# Searching crystals of two elements for a given electronic permittivity

Which of 12 crystals of two elements has an electronic permittivity of 13.0, within 0.1? To answer this, the candidates are calculated one at a time with PBE in the unnamed plane-wave code.

The following table collects known values. It lists the minimum direct gap of each candidate, as found in earlier calculations.

```
candidate  structure  minimum direct gap (eV)
MgSe             R3m                      2.6
GeO2          C222_1                      3.3
BN          wurtzite                      8.2
SiO2          P3_121                      6.0
BaI2            Pnma                      3.5
MgF2        fluorite                      6.8
SiO2        P4_12_12                      5.5
TlI        rock salt                      2.2
MgO         wurtzite                      3.4
In2Te5          I4/m                      1.1
MgS           P6_3mc                      3.4
AlF3            R-3c                      7.6
```

For crystals of two elements, a larger minimum direct gap mostly goes with a lower electronic permittivity. The search uses this as a guide.

The first candidate is BN. Its electronic permittivity comes out as 4.6. Since this is too low, TlI is chosen next. Its minimum direct gap, 2.2 eV, is smaller. It gives 5.5. This lies below the target. A crystal with a smaller minimum direct gap is tried next: In2Te5, at 1.1 eV. The result is 13.0. The search ends with In2Te5. Its value, 13.0, lies within the tolerance. It took three runs.